We have 10 crystals of space group R3c that contain oxygen and want one with a band gap of 3.91 eV, give or take 0.07 eV. The band gap is calculated with r2SCAN, using Quantum ESPRESSO, for one crystal at a time. The crystal structures were relaxed beforehand with a different method, PBEsol.

Here are the candidates together with their known mean atomic mass.

<table>
<tr><th>candidate</th><th>mean atomic mass (u)</th></tr>
<tr><td>NaNbO3</td><td>33</td></tr>
<tr><td>MgSiO3</td><td>20</td></tr>
<tr><td>AgNbO3</td><td>50</td></tr>
<tr><td>HfCdO3</td><td>68</td></tr>
<tr><td>MgTiO3</td><td>24</td></tr>
<tr><td>NbCuO3</td><td>41</td></tr>
<tr><td>NaTaO3</td><td>50</td></tr>
<tr><td>LiNbO3</td><td>30</td></tr>
<tr><td>LiTaO3</td><td>47</td></tr>
<tr><td>CdTiO3</td><td>42</td></tr>
</table>

Earlier results for crystals of space group R3c that contain oxygen suggest a trend: a higher mean atomic mass usually comes with a smaller band gap. The choice of candidates follows this trend.

The search starts at NaNbO3, and the band gap we obtain is 3.13 eV. The result is below the target, so the next candidate should have a lower mean atomic mass. We take LiNbO3, whose mean atomic mass is 30 u, and get 3.95 eV. This crystal meets the target of 3.91 eV within the tolerance, so it is the one we were looking for. The search took two runs.